We searched for the biaxial strain in the (100) plane that brings the strain normal to the plane of HfPtSe4 (P2/m) to -2.079 % within 0.200 %, calculating each setting with PBE+D3(BJ) in VASP. The available runs are restricted to -2, -1, +1 and +2 %, and intermediate settings were not computed.

The search began at +1 %, where the value is -0.929 %. It is known that a crystal that is stretched in a plane usually gets thinner across it. As the value so far is too high, the search turned to +2 %, where the result was -2.028 %. The result falls within the tolerance, so no further runs are needed. In total the search took two runs.